### Which of the crystals that contain zinc has the wanted band gap

This entry searches 10 crystals that contain zinc for one with a band gap of 1.377 eV, allowing 0.100 eV. I calculate candidates in turn with LDA, using GPAW 26.7.0. The structures used here come from earlier relaxations with PBEsol. Here is the mean atomic mass of each candidate, known beforehand.

```
candidate          mean atomic mass (u)
MgZnGe2O4 (Pm)                     37.4
ZnHgTeSe (P3m1)                   118.1
Mg2Zn2CdTe5 (Pm)                   93.0
Zn2GeO3 (P6_3mc)                   41.9
HgZnTe2 (P3m1)                    130.3
ZnCdW2O8 (P2)                      56.1
LiZnPS4 (I-4)                      33.1
ZnPbTeSe (R3m)                    119.8
ZnHgSe2 (P3m1)                    106.0
MgZn3Se2S2 (P3m1)                  55.3
```

Earlier results for crystals that contain zinc show that those with a higher mean atomic mass mostly have a smaller band gap. This guides the choice of the next candidate.

MgZnGe2O4 is calculated first and gives 1.682 eV. That is too high, so the next candidate should have a higher mean atomic mass: MgZn3Se2S2, with 55.3 u. It gives 1.366 eV. So this is the crystal that fits the target of 1.377 eV. The search ends after two runs.